Among 13 crystals of space group P3m1, one is to be found whose maximum zone-centre phonon frequency without LO shift equals 287.4 cm⁻¹ within a tolerance of 20.0 cm⁻¹. The candidates are calculated one after another, with PET-OMat-S in UPET. Earlier calculations provide the volume per atom for every candidate, as given in the following table.

| candidate | volume per atom (Å³) |
|---|---|
| ZrNb3C2N2 | 11.45 |
| GaBBi4Sb2 | 35.25 |
| Mn3CuAg2 | 14.71 |
| WSi2GeO8 | 21.09 |
| B6Sb5P | 17.24 |
| ZnCdSe2 | 26.71 |
| Ge7Pb | 26.23 |
| ZnCd5Te4Se2 | 33.00 |
| VPbSbN | 20.69 |
| Al2NiRh | 13.85 |
| Ge5Pb3 | 30.93 |
| GaTlAsP | 26.15 |
| MnZnPI | 22.62 |

For crystals of space group P3m1, earlier results indicate that the maximum zone-centre phonon frequency without LO shift is mostly lower where the volume per atom is larger. This trend is used in choosing the next candidate. A first calculation is made for Al2NiRh, giving 413.9 cm⁻¹. As the result is too high, B6Sb5P is taken next, its volume per atom of 17.24 Å³ being larger. The calculation gives 724.2 cm⁻¹. The rule of thumb is not followed by B6Sb5P, whose result lies further from the target. Factors other than the volume per atom must therefore play a part, and the search is continued. A value above the target calls for a crystal with a larger volume per atom. The choice falls on ZnCdSe2 (26.71 Å³), which yields 195.4 cm⁻¹. A straight-line estimate gives a volume per atom of approximately 25.06 Å³ for the target. Of the candidates left, GaTlAsP lies nearest, at 26.15 Å³, and a value of 283.0 cm⁻¹ is found. This result is within the tolerance of the target, so the search among the crystals is complete.